# Biaxial strain in the (001) plane and the minimum direct gap of H2O (I4_1/amd)

The biaxial strain in the (001) plane is sought at which the minimum direct gap of H2O (I4_1/amd) comes to 6.235 eV, to within 0.005 eV. Runs use r2SCAN with Quantum ESPRESSO. All crystal structures are those relaxed with PBE+D3(BJ) before the present runs. The entries for this crystal cover -1, -0.5, 0, +0.5 and +1 % and no other settings.

First run: 0 %, giving 6.185 eV.

Too low so far. A second run at +1 % fixes the direction and gives 6.134 eV.

A straight line through the last two runs reaches the target at about −0.98 %. The nearest available setting, −1 %, gives 6.233 eV.

This is within the tolerance of the target, and the search ends after three runs.